# Tuning the band gap of Cu2SiSeS2 (Imm2) by thickness of a film with (010) faces

The question addressed here is what thickness of a film with (010) faces gives Cu2SiSeS2 (Imm2) a band gap of 0.850 eV, allowing a deviation of 0.010 eV. It is answered by calculations with r2SCAN in VASP. Calculations are available only at 5.5, 11, 16.5 and 22 Å.

At 11 Å, the initial calculation yields 0.632 eV. This is below the target. Since a single run does not show which direction to take, a second run is made at 5.5 Å, giving 0.847 eV. This value meets the target within the tolerance, and the search is therefore complete.